The question here is which of 11 antimony-doped crystals has a maximum gap near the Fermi level of 2.5 eV, to within 0.1 eV. I calculated the maximum gap near the Fermi level of the candidates one after another with r2SCAN, using VASP.

The distance to the site's neighbours of every candidate is known from earlier calculations and is given in the following table.

\begin{tabular}{lrrr}
\hline
candidate & crystal structure & defect & mean distance to neighbours (Å) \\
\hline
MgCd3O4 & Amm2 & Sb-doped, cell of 32 atoms & 2.1079 \\
Si7SnC8 & F-43m & Sb-doped, cell of 32 atoms & 2.1031 \\
Si & diamond & Sb-doped, cell of 54 atoms & 2.5567 \\
ZnCd2HgTe4 & P3m1 & Sb-doped, cell of 32 atoms & 2.6953 \\
ZrHfGe2O8 & I-4 & Sb-doped, cell of 24 atoms & 1.9990 \\
MgSiN2 & Pna2\_1 & Sb-doped, cell of 32 atoms & 2.4041 \\
InAs & zinc blende & Sb-doped, cell of 32 atoms & 2.7836 \\
Cd4Te3Se & Pmm2 & Sb-doped, cell of 32 atoms & 2.7631 \\
MgS & rock salt & Sb-doped, cell of 54 atoms & 2.7688 \\
La4Se3O4 & Amm2 & Sb-doped, cell of 33 atoms & 3.3762 \\
TiSi4C5 & R3m & Sb-doped, cell of 40 atoms & 2.0729 \\
\hline
\end{tabular}

For antimony-doped crystals, previous results indicate that the maximum gap near the Fermi level is mostly smaller when the distance to the site's neighbours is larger. This guided my selection.

The first candidate was Sb-doped MgCd3O4, for which I obtained a maximum gap near the Fermi level of 1.1 eV.

Since the result is below the target, the next candidate was Sb-doped ZrHfGe2O8, with a smaller distance to the site's neighbours of 1.9990 Å. This gave 2.5 eV.

This crystal is therefore the one I was looking for.